Finding the strain along [0001] under uniaxial stress that gives MoS2 (P6_3/mmc) a chosen density

At which strain along [0001] under uniaxial stress does the density of MoS2 (P6_3/mmc) reach 5.000 g/cm³, within 0.006 g/cm³? This section answers the question with HSE06+D3 calculations in VASP. Keep in mind that the settings are fixed in advance. Only 0, +0.75, +1.5 and +2.25 % can be used.

The search begins with a run at 0 %, which gives 5.017 g/cm³. To correct a value that is too high, we use the fact that stretching a crystal usually lowers its density. This leads to +1.5 %, and the run gives 4.950 g/cm³. The target lies between the results at 0 % and +1.5 %, so the next run is at +0.75 %, between the two. It gives 4.986 g/cm³. The search ends without a match. Between 0 % and +0.75 % the result passes 5.000 g/cm³, yet both values stay outside the tolerance. The best available choice is +0.75 %, which gives 4.986 g/cm³. A linear estimate places the target at about +0.41 %.